**Search among crystals of space group C2 for a given band gap**

Calculations with LDA in GPAW were made for one candidate after another, to find among 11 crystals of space group C2 one with a band gap of 4.6 eV within 0.1 eV. The crystal structures had been relaxed beforehand with r2SCAN. The table below gave the known mean atomic mass of each candidate.

| candidate | mean atomic mass (u) |
|---|---|
| Sn4TeSeS6 | 72.8 |
| Al2Ga2SbAs2P | 62.0 |
| Sc2In2P3F3 | 46.9 |
| ZnCdHgS3 | 79.1 |
| Li2TaNbO6 | 38.4 |
| AlIn3Sb2P2 | 84.6 |
| Ge7Pb5 | 128.7 |
| Sc2In2Sb3F3 | 74.2 |
| LaYSi2O7 | 36.0 |
| Sc2In2As3F3 | 60.1 |
| Sc2In2N3F3 | 41.9 |

Since earlier results for crystals of space group C2 had mostly paired a higher mean atomic mass with a smaller band gap, this relation was used to pick the next candidate.

1. Ge7Pb5 was calculated first and gave 0.0 eV.
2. This was too low, so a crystal with a lower mean atomic mass came next: Sc2In2N3F3, with 41.9 u. It gave 1.7 eV.
3. The value lay below the target. LaYSi2O7, with a lower mean atomic mass of 36.0 u, was calculated next and gave 4.6 eV.

This was the crystal that had been looked for, and the search ended.